# Search over biaxial strain in the (001) plane for a target volume per atom of Zn2Cd3Hg3Se8 (Cmm2)

This section determines the biaxial strain in the (001) plane for which Zn2Cd3Hg3Se8 (Cmm2) has a volume per atom of 26.816 Å³, with a tolerance of 0.020 Å³. The calculations were done with the unnamed plane-wave code at the PBEsol level. Calculations are available only at the following settings: 0, +0.8, +1.6 and +2.4 %.

At +1.6 %, the calculated value is 27.035 Å³. So far the value is too high. It is known that stretching a crystal usually gives it more volume. The next setting is therefore 0 %, which gives 26.811 Å³. The result is within the tolerance, so no further runs are needed. Total: two runs.